Matching a wanted formation energy within crystals of space group R3m

Which of 12 crystals of space group R3m has a formation energy of -0.7352 eV/atom, within 0.0600 eV/atom? We calculate the formation energy for one candidate at a time with r2SCAN+D3(BJ) in the unnamed code. Earlier calculations give the volume per atom of each candidate, as listed below.

```
candidate    volume per atom (Å³)
Al3Ga2As5                    22.5
NbTeS                        23.2
Cs4CdAsP                     45.9
Tl4TeSeC2                    25.7
GaInCuO4                     11.4
Al4TeSeC2                    17.7
ZnAl3GaCdO8                  10.1
Lu4TeSeC2                    24.8
InBiTe3                      33.2
HfTiC                        14.5
InN                          15.5
WSe2                         20.6
```

For crystals of space group R3m, earlier results indicate that the volume per atom and the formation energy mostly rise together. The search therefore picks candidates by their volume per atom.

For the first candidate, ZnAl3GaCdO8, the calculation yields a formation energy of -2.5939 eV/atom. Too low, so we turn to InBiTe3, whose volume per atom of 33.2 Å³ is larger. It gives -0.3202 eV/atom. A straight line through the last two results puts the target at a volume per atom of about 29.0 Å³. Of the remaining candidates, Tl4TeSeC2 comes nearest (25.7 Å³) and gives 0.7924 eV/atom. For Tl4TeSeC2, the rule of thumb fails: the result moves away from the target. The volume per atom is therefore only a rough guide, and we keep searching. To bring the result down toward the target, we choose a smaller volume per atom: GaInCuO4 with 11.4 Å³, giving -1.5696 eV/atom. Joining the last two results by a straight line gives a volume per atom of roughly 16.5 Å³. We take InN (15.5 Å³), the nearest candidate left, and obtain -0.1334 eV/atom. The last two results suggest, by a linear estimate, a volume per atom of about 13.8 Å³, so the next candidate is HfTiC (14.5 Å³). Its result is -0.7578 eV/atom. That identifies the crystal in question, which ends the search after six runs.